Pressure required for a given lattice parameter a of Co4Si3Ge (R3)

Problem: find the pressure at which the lattice parameter a of Co4Si3Ge (R3) reaches 6.230 Å within 0.005 Å. The lattice parameter a is calculated with r2SCAN in VASP. Runs can be performed at 0, 3, 6 and 12 GPa, and at no other setting.

A first calculation at 0 GPa returns 6.254 Å. It is known that pressure usually shortens the lattice parameters. With the present value too high, the next run uses 3 GPa and gives 6.228 Å.

The tolerance is met, and no further runs are needed. The search took two runs. Exact 6.230 Å: about 2.77 GPa, by interpolation between runs.